The aim is the pressure at which the volume per atom of WMoSe6 (Pmma) comes to 32.018 Å³, within 0.100 Å³. The runs use MACE-MPA-0+D3(BJ) in MACE. Calculations are available only at 0, 0.5, 1 and 2 GPa.

A first calculation at 0 GPa returns 32.566 Å³. The current value is too high, and pressure lowers the volume per atom. This points to 0.5 GPa as the next setting. It gives 32.028 Å³. The value falls within the tolerance, and no further runs are needed.